The question here is at which share of Ge replaced by Hf the effective electron mass of SiGe5N8 (R-3m) reaches 0.66 mₑ, within 0.02 mₑ. I answered it with PBEsol calculations in VASP. Results can be computed for 40, 60, 80 and 100 %, but not for any other setting.

The first run, at 80 %, gives 0.35 mₑ.

The first result is too low. It is not yet clear which way to go. To find out, a run at 60 % follows. It gives 0.48 mₑ.

A straight line through the last two runs reaches the target at about 32 %. The nearest available setting is 40 %. It gives 0.67 mₑ.

The target is met at 40 %. The value there is 0.67 mₑ. The whole search used three runs.